### The volume per atom of Pt2SiGe (Pmn2_1) as a function of biaxial strain in the (010) plane

We ask at which biaxial strain in the (010) plane the volume per atom of Pt2SiGe (Pmn2_1) reaches 16.28 Å³, within 0.01 Å³. SevenNet-l3i5 calculations in SevenNet answer this. Calculations are available only at -1, 0, +1 and +2 %.

We start at 0 %. This gives 16.21 Å³. So far the value is too low. The next setting is +2 %, chosen because stretching a crystal usually gives it more volume. It gives 16.39 Å³. A straight line through the last two points meets the target near +0.8 %. We take +1 %, the nearest setting, which gives 16.29 Å³. This value is close enough to 16.28 Å³. The search is complete after three runs.